Goal: a density of 2.465 g/cm³, within 0.300 g/cm³, among 11 crystals of space group P4/mmm. Candidates are run singly with PET-OMat-S in UPET 0.3.1. Known mean atomic mass for all candidates is listed below.

| candidate | mean atomic mass (u) |
|---|---|
| Ga2SbP | 73 |
| HfTiSi2 | 71 |
| MnGa | 62 |
| Ti2Fe4SnC | 56 |
| ZrWSe4 | 98 |
| ZrVCN | 42 |
| WMo3 | 118 |
| Sc2AsP | 49 |
| TaNbCo6 | 78 |
| Mg4SiGe | 33 |
| HfCrN2 | 65 |

Earlier results for crystals of space group P4/mmm show that those with a higher mean atomic mass mostly have a higher density. This guides the choice of the next candidate.

1. First run: ZrWSe4, giving 7.364 g/cm³.
2. Ti2Fe4SnC follows, chosen for its lower mean atomic mass of 56 u. Result: 7.854 g/cm³.
3. The rule of thumb fails for Ti2Fe4SnC: its result is further from the target. Factors besides mean atomic mass play a part. To bring the value down, Mg4SiGe (mean atomic mass 33 u, so lower) is tried: 2.525 g/cm³.

With this result inside the tolerance, this crystal is the answer. The search ends.